**Finding a crystal with a chosen bulk modulus among crystals that contain hafnium**

There are 14 crystals that contain hafnium to choose from. We look for one with a bulk modulus of 257.4 GPa, within 7.0 GPa. The bulk modulus is calculated with PET-OMAD-S in UPET 0.3.1, one candidate at a time.

We start from known values. The table shows the mean nearest-neighbour distance of each candidate, taken from earlier calculations.

\begin{tabular}{lr}
\hline
candidate & mean nearest-neighbour distance (Å) \\
\hline
HfTa2NbC4 (P2/m) & 2.2267 \\
HfHg2Se4 (I-4) & 2.5610 \\
HfPdSn (half-Heusler) & 2.7198 \\
HfSe (WC type) & 2.6942 \\
HfTi3C4 (P-43m) & 2.0513 \\
HfNb2C3 (C2/m) & 2.2309 \\
Zr4HfTi2NbSi8 (Pm) & 2.5426 \\
HfCdAu2Sn2 (R3m) & 2.7790 \\
HfNb3B8 (P6/mmm) & 2.0030 \\
HfTiMo2C4 (C2/m) & 2.1402 \\
HfTiWSi6 (P2) & 2.5465 \\
Hf3W3C2N4 (P321) & 2.1994 \\
ZrHfRe2Si2 (Amm2) & 2.5693 \\
HfSn5N8 (F-43m) & 2.1129 \\
\hline
\end{tabular}

Among crystals that contain hafnium, a larger mean nearest-neighbour distance mostly goes with a lower bulk modulus. This is known from earlier results. It guides the choice of candidates. First comes Zr4HfTi2NbSi8. The calculated bulk modulus is 144.4 GPa. The result is below the target. The next candidate should have a smaller mean nearest-neighbour distance. We take HfTiMo2C4, whose mean nearest-neighbour distance is 2.1402 Å. It gives 273.1 GPa. The last two results give a linear estimate. The target should lie at a mean nearest-neighbour distance of about 2.1893 Å. Among those left, Hf3W3C2N4 is closest at 2.1994 Å. It yields 288.9 GPa. With Hf3W3C2N4, the result moved in the wrong direction. The rule of thumb failed here. Other factors besides the mean nearest-neighbour distance must matter. The search goes on. We are above the target. Next is HfNb2C3, with a larger mean nearest-neighbour distance of 2.2309 Å. Its result is 260.6 GPa. This crystal meets the tolerance. The search ends after four runs.